We look for a maximum zone-centre phonon frequency without LO shift of 390.3 cm⁻¹, within 20.0 cm⁻¹, among 10 crystals of space group R3m. Each candidate is calculated in turn with PET-OMAD-S in UPET.

For each candidate, the mean nearest-neighbour distance is already available from earlier work. The table lists them.

```
candidate    mean nearest-neighbour distance (Å)
Zr3HfWC5                                    2.28
CdCu4S5                                     2.25
Nb3CN                                       2.17
RbLaAsCl                                    3.07
Ge4SnTe2Se3                                 2.78
InAg3Au                                     2.86
MgSe                                        2.57
BSbAsP                                      2.14
Ta3GeSnC3                                   2.13
InB4Sb5                                     2.34
```

In previous results for crystals of space group R3m, the maximum zone-centre phonon frequency without LO shift is mostly lower when the mean nearest-neighbour distance is larger. That trend guides which candidate to try. The first candidate is Ta3GeSnC3, with a maximum zone-centre phonon frequency without LO shift of 716.1 cm⁻¹. That is above the target, so the next candidate has a larger mean nearest-neighbour distance: MgSe, at 2.57 Å. It gives 296.8 cm⁻¹. Below the target. Next is InB4Sb5, with a mean nearest-neighbour distance of 2.34 Å, which is smaller. The calculation gives 610.3 cm⁻¹. No crystal was found. Over three runs, the results narrowed the expected mean nearest-neighbour distance to the range from 2.34 Å to 2.57 Å, and the rule used for the search points to the same range. None of the remaining candidates has a mean nearest-neighbour distance there. MgSe came closest, with 296.8 cm⁻¹.